**Which biaxial strain in the (0001) plane gives the target elastic constant C33 in InBSbP (R3m)**

Runs in Quantum ESPRESSO with PBEsol are used to find the biaxial strain in the (0001) plane at which the elastic constant C33 of InBSbP (R3m) comes to 175.0 GPa, to within 2.0 GPa. Runs are possible only at -1.5, 0, +1.5 and +3 %.

First run at 0 %: the result is 184.8 GPa. That is too high, and one run does not show which way to go. A second run at +3 % gives 163.6 GPa. Drawing a straight line through the last two results puts the target near +1.4 %. At +1.5 %, the nearest available, the value is 173.9 GPa. That meets the target of 175.0 GPa within the tolerance, so no further runs are needed.